Runs with MACE-MPA-0 in MACE 0.3.16 are to find the strain along [110] under uniaxial stress at which the volume per atom of ZnTe (zinc blende) is 30.018 Å³, within 0.030 Å³. Settings other than -1.5, 0, +1.5 and +3 % cannot be run.

Start at 0 %, giving 29.864 Å³. The result so far is too low, and stretching a crystal usually gives it more volume. +1.5 % is therefore next and gives 30.039 Å³. This is within tolerance, and the search ends after two runs.